The task: find, among 13 crystals of space group I-42m, one with a volume per atom of 11.209 Å³, to within 0.400 Å³. Each candidate is calculated separately with PET-OMAD-S in UPET. The mean atomic mass is already known for each candidate. The table lists it.

```
candidate,mean atomic mass (u)
Cu2HgPbTe4,131
HfSn3Se8,97
GaCd2AgSe4,90
ZrZnCu2S4,51
Mg2GaAgTe4,92
Cu2HgGeTe4,114
ZnAu2SiS4,77
Cu2HgSnTe4,120
GaInCu2S4,55
Cu2HgSiTe4,108
MgGa2SiN4,31
Al3GaTe4,83
Al4SbAs2P,51
```

Earlier results for crystals of space group I-42m give a useful rule. A higher mean atomic mass mostly comes with a larger volume per atom. So the mean atomic mass guides the choice. We calculate GaCd2AgSe4 first. It gives 26.186 Å³. Above the target. Next candidate: MgGa2SiN4, with a lower mean atomic mass of 31 u. Result: 10.999 Å³. This crystal meets the target of 11.209 Å³. The search ends after two runs.